## Picking a crystal from crystals that contain yttrium by its effective hole mass

This page records a search among 12 crystals that contain yttrium for an effective hole mass of 0.8 mₑ (tolerance 0.1 mₑ). Calculations were done one by one with PBE in CP2K. All structures come from an earlier relaxation with r2SCAN.

Earlier calculations already give the minimum direct gap for all candidates. Here they are:

\begin{tabular}{lrr}
\hline
candidate & structure & minimum direct gap (eV) \\
\hline
La2YAl3O9 & P-3m1 & 3.4 \\
Y3Ga4N7 & C2/m & 1.8 \\
YNbO4 & Cmmm & 2.4 \\
YAlO3 & cubic perovskite & 3.5 \\
YGaBN3 & P3m1 & 1.7 \\
Y2Mg3P4 & P-43m & 1.8 \\
YHf2TaO8 & I-4 & 4.0 \\
YNbO4 & P-4m2 & 2.1 \\
LuYTa2O8 & C2 & 4.2 \\
LaYH6O6 & P-6 & 3.9 \\
La2YTaO7 & Cmmm & 3.4 \\
Y2Mg3As4 & P-43m & 1.8 \\
\hline
\end{tabular}

In earlier results for crystals that contain yttrium, the effective hole mass is mostly larger when the minimum direct gap is larger. This trend guides the choice. The first candidate is LaYH6O6, and its effective hole mass comes out as 1.0 mₑ. Above the target, so I went to a smaller minimum direct gap. YAlO3 (3.5 eV) gives 0.7 mₑ. That matches the target of 0.8 mₑ within the tolerance, so this crystal is the one, found after two runs.